Calculations in UPET 0.3.1 with PET-OMat-S+D3(BJ) are used here. They should find the biaxial strain in the (010) plane at which AlGaSbP (Pmm2) reaches a strain normal to the plane of 1.341 %, within 0.100 %. We may pick from -2, -1, +1 and +2 %. No other setting can be run.

First try: +2 %. This gives −1.114 %.

We know that a crystal that is stretched in a plane usually gets thinner across it. The current value is too low. This points to +1 % as the next setting. The result is −0.558 %.

Draw a straight line through the last two results. It hits the target at about −2.4 %. We run the nearest setting, −2 %, and get 1.315 %.

The result matches 1.341 % within the tolerance. We stop here.